Which pressure puts the volume per atom of Pd (fcc) at 14.271 Å³, allowing 0.030 Å³ either way? Runs with PBEsol in VASP provide the answer. The calculations could be run only at 0, 2, 4, 6 and 8 GPa.

The first run, at 0 GPa, gives 14.543 Å³. So far the value is too high. Physics tells us that pressure lowers the volume per atom. That points the search toward 4 GPa. The run there gives 14.274 Å³. This meets the target closely enough, and the search ends.